**Screening of crystals of space group R3m for a given maximum zone-centre phonon frequency without LO shift**

This search aims to identify, among 14 crystals of space group R3m, one whose maximum zone-centre phonon frequency without LO shift equals 167.9 cm⁻¹ within 30.0 cm⁻¹. The maximum zone-centre phonon frequency without LO shift of each candidate is computed individually with PET-OMat-S+D3(BJ) in UPET 0.3.1.

Values of mean atomic mass, already available for each candidate, are as follows.

```json
[
  {"candidate": "Al2Ga2BP5", "mean atomic mass (u)": 36},
  {"candidate": "Ga2SeS", "mean atomic mass (u)": 63},
  {"candidate": "B4AsP3", "mean atomic mass (u)": 26},
  {"candidate": "Zn5Te3S2", "mean atomic mass (u)": 77},
  {"candidate": "BiSb3S6", "mean atomic mass (u)": 77},
  {"candidate": "TaMo2SbO11", "mean atomic mass (u)": 45},
  {"candidate": "InSbTeSe2", "mean atomic mass (u)": 104},
  {"candidate": "ZnSiN2", "mean atomic mass (u)": 30},
  {"candidate": "Al5As2P3", "mean atomic mass (u)": 38},
  {"candidate": "Ga4Se3S", "mean atomic mass (u)": 68},
  {"candidate": "Ga2O3", "mean atomic mass (u)": 37},
  {"candidate": "Ga3In2N5", "mean atomic mass (u)": 51},
  {"candidate": "Ti2BrN2Cl", "mean atomic mass (u)": 40},
  {"candidate": "MgZn4Se4S", "mean atomic mass (u)": 63}
]
```

Earlier results show a trend for crystals of space group R3m: those with a higher mean atomic mass mostly have a lower maximum zone-centre phonon frequency without LO shift. Candidates are chosen with this in mind.

The first candidate is Ga4Se3S, with a calculated maximum zone-centre phonon frequency without LO shift of 319.9 cm⁻¹. To bring the result down, a candidate with a higher mean atomic mass is needed. The next calculation is for Zn5Te3S2, with a mean atomic mass of 77 u, and gives 318.8 cm⁻¹. As the value is too high, a candidate with a higher mean atomic mass is selected, namely InSbTeSe2, with 104 u. Its result is 187.4 cm⁻¹. The crystal thus meets the target of 167.9 cm⁻¹, and the search concludes.